The question addressed is which of 10 crystals that contain potassium has an elastic constant C12 of 28 GPa, within 2 GPa. The elastic constant C12 is calculated one candidate at a time with PET-MAD-S 1.6 in UPET 0.3.1. For each candidate, the mean nearest-neighbour distance has been determined in earlier calculations. These values are collected in the table below.

| candidate | mean nearest-neighbour distance (Å) |
|---|---|
| CsKHfF6 (P3m1) | 2.2049 |
| KTiPBr2 (P-6m2) | 2.6448 |
| K4PdPt (R-3m) | 3.2709 |
| KScTe2 (R-3m) | 3.0917 |
| K2Mg2SbP (P4mm) | 2.9941 |
| K6NbVSe8 (R3) | 2.7037 |
| KPtF3 (cubic perovskite) | 2.3378 |
| K2Na3Br5 (I4/mmm) | 2.9833 |
| K2ZnCdP2 (P-6m2) | 2.7892 |
| K5ICl4 (P4/mmm) | 3.2099 |

In choosing candidates, use is made of earlier results for crystals that contain potassium, in which a lower elastic constant C12 was mostly found where the mean nearest-neighbour distance was larger.

1. A first calculation was made for KPtF3, giving 64 GPa.
2. The last result lies above the target, which points to a crystal with a larger mean nearest-neighbour distance. K5ICl4, at 3.2099 Å, produces 12 GPa.
3. Drawing a straight line through the last two results gives a mean nearest-neighbour distance of about 2.9416 Å for the target. Among those left, K2Na3Br5 (2.9833 Å) is nearest, and it yielded 16 GPa.
4. The value is too low. The search moves to a smaller mean nearest-neighbour distance. For K6NbVSe8, with 2.7037 Å, the result is 17 GPa.
5. To bring the result up, a candidate with a smaller mean nearest-neighbour distance is needed. The next calculation is for KTiPBr2, with a mean nearest-neighbour distance of 2.6448 Å, and gives 52 GPa.

At this stage the search is considered complete, with no crystal found. The results so far, read together with the search rule, point to a mean nearest-neighbour distance between 2.6448 Å and 2.7037 Å. No untried candidate is located in that range. Of all the results, the one for K6NbVSe8 came closest, at 17 GPa. The total effort amounted to five runs.